**Band gap of SiO2 (P3_221) as a function of strain along [1-100] under uniaxial stress**

For SiO2 (P3_221), we searched for the strain along [1-100] under uniaxial stress at which the band gap equals 7.48 eV to within 0.01 eV, using HSE06 as implemented in the unnamed code. We did not relax the structures again. They had already been relaxed with PBE. Only the settings 0, +1, +2 and +3 % are accessible in these calculations.

At 0 %, the first calculation yields 7.51 eV. Because the first run was made at an extreme setting and its value came out too high, the search can move in one direction only. With +2 %, the result is 7.43 eV. A straight line through the last two runs reaches the target at about +0.7 %. The nearest available setting is +1 %, which gives 7.48 eV. With this, the target of 7.48 eV is met within the tolerance, and the search is finished after three runs.